The task is to find, among 11 crystals that contain germanium, one whose mean nearest-neighbour distance is 1.665 Å, within 0.030 Å. I calculate candidates one by one with MACE-MPA-0 in MACE 0.3.16.

The mean atomic mass is known for all candidates, as listed below.

```
candidate	structure	mean atomic mass (u)
Si3Ge3N8	Imm2	30
HfGe2SnO8	C222	48
MgAg2GeSe4	I-4	79
ZrGeO4	P2/c	38
GeSnSe4	Imma	85
BaSr2Ge3O9	P4/mmm	45
SiGeO4	C222_1	27
Al3Pd3PtGe	R3	83
PtGe	Pnma	134
Ge3SnO8	Cmmm	39
TiNbGe	P-62m	71
```

Earlier results for crystals that contain germanium show that those with a higher mean atomic mass mostly have a larger mean nearest-neighbour distance, and I use that to guide the choice.

For BaSr2Ge3O9, the first candidate, the mean nearest-neighbour distance comes out at 2.096 Å.

Too high, so I move to a lower mean atomic mass. Si3Ge3N8 has 30 u and comes out at 1.863 Å.

Since the result lies above the target, I pick SiGeO4, whose mean atomic mass is lower at 27 u. It gives 1.655 Å.

This lies within the tolerance, so the search ends with this crystal after three runs.